### Searching over the biaxial strain in the (0001) plane for a target mean nearest-neighbour distance in Na2TaNbO6 (R3)

Using MACE 0.3.16 with MACE-MPA-0, we search for the biaxial strain in the (0001) plane at which the mean nearest-neighbour distance of Na2TaNbO6 (R3) equals 2.0182 Å within 0.0020 Å. The set of available settings is limited to -1, 0, +1 and +2 %.

We start at +1 %, which gives 2.0393 Å. At this stage the value is too high. We know that stretching a crystal usually moves its atoms apart, so we move to 0 % and obtain 2.0280 Å. From a straight line through the two most recent points, the target lies near −0.9 %. At −1 %, the nearest available setting, the result is 2.0170 Å. As this falls within the tolerance, we stop the search, having made three runs in total.